Biaxial strain in the (0001) plane as a route to a target maximum zone-centre phonon frequency without LO shift in BaAlSi (P-6m2)

The biaxial strain in the (0001) plane is varied until the maximum zone-centre phonon frequency without LO shift of BaAlSi (P-6m2) comes to 422 cm⁻¹, within 1 cm⁻¹. The runs use PET-OMAD-S in UPET 0.3.1. Runs can only be done at -1.5, -1, -0.5 and 0 %.

The first run, at 0 %, gives 404 cm⁻¹. The first run used a setting at one end of the range, and its result was too low. Only settings on one side of it remain. The next run uses −1 % and gives 422 cm⁻¹. That lies within the tolerance around the target of 422 cm⁻¹. The search stops here.